The search looks among 10 crystals of four elements for one with a bulk modulus of 79.20 GPa, to within 4.00 GPa. Candidates are calculated one after the other with GFN1-xTB in tblite 0.8.0. The table below lists the mean nearest-neighbour distance of every candidate, taken from earlier calculations.

```json
[
  {"candidate": "Ga5InAs3P3", "structure": "Pm", "mean nearest-neighbour distance (Å)": 2.444},
  {"candidate": "Si2Ge4SnPb", "structure": "I-4", "mean nearest-neighbour distance (Å)": 2.510},
  {"candidate": "Al2GaInP4", "structure": "Pm", "mean nearest-neighbour distance (Å)": 2.411},
  {"candidate": "Si4Ge6SnPb", "structure": "P1", "mean nearest-neighbour distance (Å)": 2.481},
  {"candidate": "Si7GeSnC7", "structure": "P3m1", "mean nearest-neighbour distance (Å)": 1.969},
  {"candidate": "Si8GeSnC10", "structure": "Pm", "mean nearest-neighbour distance (Å)": 1.936},
  {"candidate": "Al4GaAs4P", "structure": "R3m", "mean nearest-neighbour distance (Å)": 2.410},
  {"candidate": "AlGa7Sb2As6", "structure": "R3", "mean nearest-neighbour distance (Å)": 2.484},
  {"candidate": "AlGa2As2P", "structure": "I-4m2", "mean nearest-neighbour distance (Å)": 2.434},
  {"candidate": "GaIn3AsN3", "structure": "Amm2", "mean nearest-neighbour distance (Å)": 2.157}
]
```

For crystals of four elements, earlier results suggest that the bulk modulus is mostly lower where the mean nearest-neighbour distance is larger. The choice of candidates follows this trend.

1. The first candidate is Si8GeSnC10, with a bulk modulus of 196.64 GPa.
2. That is too high, so a crystal with a larger mean nearest-neighbour distance comes next: Ga5InAs3P3, whose mean nearest-neighbour distance is 2.444 Å. It gives 65.02 GPa.
3. On a straight line through the two latest results, the target corresponds to a mean nearest-neighbour distance near 2.389 Å. Next is Al4GaAs4P, the closest of those left at 2.410 Å. It gives 65.41 GPa.
4. That is too low, so a crystal with a smaller mean nearest-neighbour distance comes next: GaIn3AsN3, whose mean nearest-neighbour distance is 2.157 Å. It gives 72.89 GPa.
5. A linear estimate places the target at a mean nearest-neighbour distance of about 1.944 Å. The nearest candidate still available is Si7GeSnC7, with 1.969 Å, and its result is 172.54 GPa.

The search ended without a match. Judging by the results so far and the rule that guided the search, the wanted crystal should have a mean nearest-neighbour distance between 1.969 Å and 2.157 Å, but none of the untried candidates falls in that range. The closest result was that of GaIn3AsN3, at 72.89 GPa.